Using MEAM in LAMMPS 22 Jul 2025, I searched for the biaxial strain in the (001) plane that brings the density of CoNi7 (Fm-3m) to 8.98 g/cm³, within 0.01 g/cm³. The settings are limited to -1.5, -1, -0.5 and 0 %, so any run has to use one of them.

The first run, at 0 %, gave 8.90 g/cm³. At this point the result was too low. It is known that stretching a crystal usually lowers its density, and that told me which side to search on. The next setting was -0.5 %, with a result of 8.94 g/cm³. Following a straight line through the last two runs leads to about -1.00 %. The nearest available setting, -1 %, gave 8.98 g/cm³. Since this lies within the tolerance, no further runs were needed. The search took three runs in total.